### Search for a target ionisation energy among films with (110) faces

This section searches 11 films with (110) faces for one whose ionisation energy is 4.8 eV, within 0.2 eV. Each candidate is calculated separately with PBEsol in the unnamed plane-wave code.

For each candidate, the mean nearest-neighbour distance has been determined in earlier calculations:

```
candidate     crystal structure                    film  mean nearest-neighbour distance (Å)
AlN(110)            zinc blende                  15.5 Å                                1.866
ZnMoO4(110)                P2/c                   7.2 Å                                1.805
SnO2(110)                  Pbcn                   3.7 Å                                1.978
CsCl(110)             CsCl type                   8.6 Å                                3.483
CdSe(110)             rock salt                   4.0 Å                                2.585
MgPbSe2(110)                  –  9 Å, Mg at the surface                                2.684
YSc2N3(110)              I4/mmm                   4.6 Å                                2.152
SiO2(110)                C222_1                   4.3 Å                                1.631
BaSe(110)             rock salt                   6.9 Å                                3.207
WSiO4(110)               I4_1md                   8.7 Å                                1.738
Pb2SeS(110)                P4mm                  15.3 Å                                2.833
```

In selecting candidates, use was made of the observation that films with (110) faces with a larger mean nearest-neighbour distance mostly have a lower ionisation energy, according to earlier results.

Starting with SiO2(110), the calculated value is 8.4 eV. Since the result is too high, Pb2SeS(110) is chosen next for its larger mean nearest-neighbour distance of 2.833 Å. Its calculated value is 4.4 eV. By a straight line through the last two points, the target corresponds to a mean nearest-neighbour distance of about 2.713 Å. MgPbSe2(110), with 2.684 Å, is the closest of the remaining crystals and gives 4.8 eV. As the result lies within the tolerance, the search ended with this crystal.